At which biaxial strain in its plane does the band gap of MoTeSe (single layer) reach 1.366 eV, within 0.020 eV? Calculations with PBEsol in VASP 6.6.1 answer this. Only the settings 0, +1, +2 and +3 % are available for a run, and the search stays within them.

The search begins at +3 %, which gives 1.024 eV.

The search starts at the end of the available range, but the value there is too low. As a result, every remaining candidate lies on one side, and +1 % comes next. It yields 1.313 eV.

The last step goes the right way but not far enough, so we move on to 0 %. It gives 1.401 eV.

Since 1.366 eV falls between the results of the adjacent settings 0 % and +1 %, and both lie outside the tolerance, no setting succeeds. The nearest is 0 % with 1.401 eV. A linear estimate puts the target at roughly +0.4 %.